# Finding the biaxial strain in the (0001) plane that gives Zn2AsI (R3m) a chosen volume per atom

At what biaxial strain in the (0001) plane does Zn2AsI (R3m) reach a volume per atom of 26.383 Å³, to within 0.060 Å³? Calculations with WC in GPAW 26.7.0 answer this. The runs are restricted to -1, 0, +1 and +2 %. No other settings can be used.

The first run, at +1 %, gives 27.108 Å³. The current value is too high. It is known that stretching a crystal usually gives it more volume, so 0 % is the sensible next step. The run at 0 % gives 26.740 Å³. From a straight line through the last two runs, the target should lie near -1.0 %. A run at -1 %, the nearest setting on offer, gives 26.367 Å³. That is within the tolerance, and the search is complete.

Here is the full list of runs from this section, in the order they were run.

| strain (%) | volume per atom (Å³) |
|---|---|
| 1 | 27.108 |
| 0 | 26.740 |
| -1 | 26.367 |